### The minimum direct gap of Ba2Bi2O5 (P2_1/c) as a function of the biaxial strain in the (001) plane

The question here is which biaxial strain in the (001) plane brings the minimum direct gap of Ba2Bi2O5 (P2_1/c) to 2.321 eV within 0.006 eV, and we address it with r2SCAN in GPAW. Because the runs could be performed only at -2.4, -1.2, 0, +1.2 and +2.4 %, the search for the wanted value is restricted to these settings.

We begin at 0 %, which yields 2.369 eV. This is too high, and a single run does not show which way to go, so a second run is made at −2.4 %. It gives 2.487 eV. Drawing a straight line through the last two results places the target near +1.0 %. The run at +1.2 %, the nearest possible setting, gives 2.340 eV. Continuing in the same direction, a run at +2.4 % gives 2.324 eV, since the last step had not gone far enough. The value is therefore acceptable, and the search concludes after four runs in total.